### The biaxial strain in its plane at which MoS2 (single layer) reaches a given minimum direct gap

At what biaxial strain in its plane does the minimum direct gap of MoS2 (single layer) come to 2.18 eV, within 0.01 eV? This is answered by calculations with HSE06, carried out in Quantum ESPRESSO. The crystal structures had been relaxed with PBEsol before these calculations were made. The settings covered by the runs are 0, +0.5, +1 and +1.5 %. No other settings can be checked with this data.

At 0 %, the first calculation gives 2.32 eV. The first run used a setting at one end of the available range, and its value came out too high. Only settings on one side of it remain, so the next run uses +1 %. It gives 2.18 eV. That lies close enough to the target of 2.18 eV, so no further runs are needed.